This section identifies which of 8 films that contain cadmium has an ionisation energy of 5.82 eV, within 0.03 eV. The ionisation energy is calculated for one candidate at a time with RPBE in GPAW 26.7.0. A relaxation with PBE preceded these calculations and supplied the crystal structures. The band gap of every candidate is known from earlier calculations and is given in the following table.

| candidate | crystal structure | film | band gap (eV) |
|---|---|---|---|
| Zn2CdS3(100) | I-4m2 | 5.9 Å | 2.101 |
| HgCdSe2(11-20) | P3m1 | 8.8 Å | 1.163 |
| ZnCdO2(11-20) | P3m1 | 6.9 Å | 0.970 |
| Cd2AsCl(11-20) | P3m1 | 6.7 Å | 1.109 |
| MgCd2Te3(11-20) | P3m1 | 7.0 Å | 1.855 |
| ZnCdSe2(11-20) | R3m | 16.8 Å | 1.289 |
| CdF2(111) | fluorite | 15.8 Å | 3.181 |
| CdSb4(001) | P2_1/c | 4.5 Å | 0.538 |

The choice of candidates rests on a trend seen in earlier results for films that contain cadmium, where a larger band gap mostly comes with a higher ionisation energy.

The first candidate is HgCdSe2(11-20), with an ionisation energy of 5.59 eV. Since the result is too low, ZnCdSe2(11-20) is chosen next for its larger band gap (1.289 eV). Its calculation yields 5.58 eV. For ZnCdSe2(11-20), the value departs from the target rather than approaching it. The band gap thus accounts for only part of the variation, and further candidates are needed. A result below the target calls for a crystal with a larger band gap. The next candidate, MgCd2Te3(11-20) (1.855 eV), gives 5.34 eV. The calculation for MgCd2Te3(11-20) contradicts the rule of thumb, moving the result away from the target. Other factors besides the band gap play a role, and the search continues. A result below the target calls for a crystal with a larger band gap. The next candidate, Zn2CdS3(100) (2.101 eV), gives 5.82 eV. This crystal is therefore the one sought, and the search ends.